Finding the biaxial strain in the (001) plane at which VGa (Cmcm) reaches a target Fermi velocity

At which biaxial strain in the (001) plane does the Fermi velocity of VGa (Cmcm) reach 2.997 ×10⁵ m/s, within 0.005 ×10⁵ m/s? This section answers the question with r2SCAN calculations in the unnamed plane-wave code. Calculations are available only at -1.5, -0.75, 0, +0.75 and +1.5 %.

Beginning at 0 %, the calculation returns 2.973 ×10⁵ m/s.
This is too low, and a single run does not show which direction raises it, so a second run is made at -1.5 %. It gives 3.064 ×10⁵ m/s.
Because the target lies between the values at -1.5 % and 0 %, the search continues at -0.75 %, where the result is 2.998 ×10⁵ m/s.
This satisfies the tolerance around the target 2.997 ×10⁵ m/s, and the search concludes after three runs.